This search looks for the thickness of a film with (110) faces at which the minimum direct gap of InP (zinc blende) comes to 1.86 eV, within 0.05 eV. Each run uses HSE06@PBE in GPAW. Relaxation of the structures was done earlier, with PBE. Only the values 4.2, 8.4, 12.6 and 16.9 Å can be sampled in the calculations.

We start at 4.2 Å. The result is 2.51 eV. Run one used the outermost setting, and the value came out too high. The remaining settings are all on one side. The search moved to 12.6 Å. This run gave 1.60 eV. A setting between 4.2 Å and 12.6 Å is next, since the target lies between their results. At 8.4 Å, the value is 1.83 eV. The value is within the tolerance. No further runs are needed. The search took three runs.